# Looking through films with (100) faces for a crystal with a given electron affinity

The task is to find, among 12 films with (100) faces, a crystal with an electron affinity of 4.667 eV, within 0.100 eV. Each candidate is calculated in turn with HSE06@PBE in GPAW 26.7.0. The crystal structures were relaxed beforehand with PBEsol. Here is the band gap of each candidate, as found in earlier calculations.

| candidate | crystal structure | film | band gap (eV) |
|---|---|---|---|
| Ga2AsP(100) | P-4m2 | 5.9 Å | 0.8 |
| Al2BSbAs2(100) | Imm2 | 7.8 Å | 1.4 |
| AlIn2N3(100) | Cmc2_1 | 15.3 Å | 1.9 |
| GaInN2(100) | Pmn2_1 | 6.7 Å | 1.9 |
| SrCa2F6(100) | I4/mmm | 3.9 Å | 7.9 |
| In2SeS(100) | Pmn2_1 | 6.1 Å | 1.3 |
| ZrSiO4(100) | I-4m2 | 9.3 Å | 4.4 |
| GeSnO4(100) | P-42_1m | 9.2 Å | 3.3 |
| TeSe5(100) | C2 | 15.8 Å | 0.9 |
| AlGaO3(100) | – | 12 Å, Al at the surface | 5.0 |
| BiSbSe3(100) | Pnma | 5.8 Å | 1.4 |
| NbNO(100) | I4_1md | 5.9 Å | 2.7 |

Earlier results give us a hint for films with (100) faces. Those whose band gap is larger mostly have an electron affinity that is smaller, so we pick candidates with that in mind.

Our first calculation is for NbNO(100), and it gives an electron affinity of 4.331 eV. Since the result is below the target, we pick a crystal with a smaller band gap, namely AlIn2N3(100) (1.9 eV). It gives 4.146 eV. The rule of thumb does not hold for AlIn2N3(100), whose result moved away from the target. Other factors besides the band gap matter, so we carry on. With the result below the target, the next choice is TeSe5(100), which has a smaller band gap of 0.9 eV. Its result is 4.958 eV. A straight line through the last two results puts the target at a band gap of about 1.3 eV. Of the crystals left, In2SeS(100) comes nearest, at 1.3 eV, and gives 4.637 eV. That lies close enough to 4.667 eV, so this is the crystal the search was meant to find.